## Screening of calcium-doped crystals for a target change in volume per atom

The task is to find which of 9 calcium-doped crystals has a change in volume per atom of 2.0 %, within 0.1 %. The change in volume per atom is calculated for one candidate at a time with SevenNet-l3i5+D3(BJ) in SevenNet 0.13.0.

Values of distance to the site's neighbours for each candidate, from earlier calculations, are listed below.

```
candidate	crystal structure	defect	mean distance to neighbours (Å)
Sr2LiCoN2	P4_2/mnm	Ca-doped, cell of 24 atoms	2.231
BaTiO3	Amm2	Ca-doped, cell of 40 atoms	2.802
SnS2	CdI2 type	Ca-doped, cell of 27 atoms	2.746
KMgP	Cmme	Ca-doped, −4.5% biaxial strain in the (110) plane, cell of 24 atoms	3.426
YGa2InN4	I-4	Ca-doped, cell of 32 atoms	2.292
La2YAlO6	R-3	Ca-doped, cell of 40 atoms	2.268
Sr2ZrTiO6	I4/m	Ca-doped, cell of 40 atoms	2.827
ScAlN2	P3m1	Ca-doped, cell of 36 atoms	2.241
Y3Sc4N7	C2/m	Ca-doped, cell of 42 atoms	2.416
```

Earlier results for calcium-doped crystals show that those with a larger distance to the site's neighbours mostly have a smaller change in volume per atom. This guides the choice of candidates.

The search starts with Ca-doped Y3Sc4N7, which gives 1.1 %. Since the value is below the target, Ca-doped Sr2LiCoN2 is chosen next for its smaller distance to the site's neighbours of 2.231 Å. It yields 2.5 %. Fitting a straight line to the last two points, the target corresponds to a distance to the site's neighbours near 2.297 Å. Ca-doped YGa2InN4, at 2.292 Å, is the nearest candidate left and yields -0.1 %. Below target. Next is Ca-doped ScAlN2, with a smaller distance to the site's neighbours (2.241 Å). Result: 2.0 %. This meets the target of 2.0 %, so the search ends with this crystal after four runs.